Which of the 11 crystals that contain silver reaches a Fermi velocity of 3.91 ×10⁵ m/s, within 0.40 ×10⁵ m/s, follows from calculations with PBE in GPAW 26.7.0, run for one candidate at a time. The calculations use crystal structures relaxed beforehand with another method, PBEsol. The candidates and their known mean atomic masses are as follows.

```
candidate	structure	mean atomic mass (u)
AgHg2N	P4/mmm	130.8
NiAg3	P-6m2	95.6
TiGaAgPd	F-43m	83.0
LiCdAg2	Heusler	83.8
Sc2CuAg	P4mm	65.3
Ag2Au	I4/mmm	137.6
CuAgRu	I4mm	90.8
AgSn	R-3m	113.3
AgMo3	P4/mmm	98.9
Cu2AgIr	C2/m	106.8
InAgSO	P3m1	67.7
```

In earlier results for crystals that contain silver, the Fermi velocity is mostly higher when the mean atomic mass is higher. The candidates are chosen with this in mind.

The first candidate is AgSn. Its Fermi velocity is 12.51 ×10⁵ m/s. The value is too high, so Sc2CuAg, with a lower mean atomic mass of 65.3 u, comes next and gives 1.67 ×10⁵ m/s. By a linear estimate, the target corresponds to a mean atomic mass of about 75.2 u. Of the candidates left, InAgSO with 67.7 u comes closest and returns 2.90 ×10⁵ m/s. That is too low, so the next candidate has a higher mean atomic mass: TiGaAgPd, with a mean atomic mass of 83.0 u. It gives 3.05 ×10⁵ m/s. Too low. A candidate with a higher mean atomic mass follows, namely CuAgRu at 90.8 u, and yields 3.96 ×10⁵ m/s. The crystal therefore fits the target, which ends the search.